This search asks at which strain along [010] under uniaxial stress Hf4Te3S5 (Pm) reaches a density of 7.090 g/cm³, within 0.010 g/cm³. VASP with PBE+D3(BJ) supplies the values. The available runs use -1.5, 0, +1.5 and +3 %, and nothing lies in between.

We start at +1.5 % and obtain 6.995 g/cm³.

At this point the value is too low. The next run uses -1.5 %, because stretching a crystal usually lowers its density, and it gives 7.129 g/cm³.

Drawing a straight line through the last two results, we expect the target at about -0.6 %. The closest setting we can use is 0 %, which yields 7.061 g/cm³.

Since 7.090 g/cm³ falls between the results of the adjacent settings -1.5 % and 0 %, and both lie outside the tolerance, no setting succeeds. The nearest is 0 % with 7.061 g/cm³. A linear estimate puts the target at roughly -0.6 %.